Screening crystals that contain lanthanum for a target volume per atom

Out of 9 crystals that contain lanthanum, I want one whose volume per atom comes to 25.55 Å³ within 0.50 Å³. The calculations use MACE-MPA-0+D3(BJ) in MACE 0.3.16, and I do them for one candidate at a time. The table below gives the known mean atomic mass of each candidate.

| candidate | mean atomic mass (u) |
|---|---|
| LaLuO3 (P3m1) | 72 |
| LaLuO3 (P-3m1) | 72 |
| La2GeCl2 (R-3m) | 84 |
| LaLu5ScAlO12 (Cm) | 64 |
| La3YAl4O12 (Im-3m) | 40 |
| La4Pt4BiSb3 (P-43m) | 159 |
| LaTa3O9 (Pnma) | 64 |
| KLaHf2O6 (P4/mmm) | 63 |
| LaScO3 (cubic perovskite) | 46 |

Earlier results for crystals that contain lanthanum show that those with a higher mean atomic mass mostly have a larger volume per atom. I used this to guide the choice.

The first candidate is KLaHf2O6, with a volume per atom of 13.80 Å³.

Below the target, so next comes La4Pt4BiSb3, whose mean atomic mass is higher at 159 u. It gives 25.89 Å³.

This is the crystal I was looking for, so the search ends here.